# Band gap across crystals that contain germanium: looking for a match

I want to find which of 13 crystals that contain germanium has a band gap of 3.654 eV, within 0.200 eV. I calculate the band gap for one candidate at a time with LDA in Quantum ESPRESSO. Listing the mean nearest-neighbour distance of each candidate, taken from calculations done before:

| candidate | structure | mean nearest-neighbour distance (Å) |
|---|---|---|
| TiNiGe | half-Heusler | 2.40 |
| WMoSi2Ge2 | C2/m | 2.61 |
| YRu2Ge2 | I4/mmm | 2.56 |
| GeSn5N8 | Pm | 1.96 |
| CaGeO3 | cubic perovskite | 2.00 |
| TiGeO4 | P6_3mc | 1.73 |
| NbGe2 | P6_222 | 2.64 |
| SiGeN2O | Cm | 1.70 |
| GeSeS | P3m1 | 2.46 |
| TiPtGe | half-Heusler | 2.54 |
| SiGe | zinc blende | 2.38 |
| Si2GeN4 | P2_1/m | 1.74 |
| Ti2SiGeO8 | Imm2 | 1.82 |

For crystals that contain germanium, earlier results suggest that when the mean nearest-neighbour distance is larger, the band gap is mostly smaller. That guides my next pick.

Starting with TiPtGe, I get a band gap of 0.888 eV. The result is below the target, so I picked GeSn5N8, with a smaller mean nearest-neighbour distance of 1.96 Å. Result: 0.425 eV. Against the rule of thumb, GeSn5N8 took the result further from the target, which shows the mean nearest-neighbour distance is not all that matters. To bring the value up I chose SiGeN2O, whose mean nearest-neighbour distance of 1.70 Å is smaller. Its result is 3.685 eV. Good enough: this crystal meets the target, and it took three runs.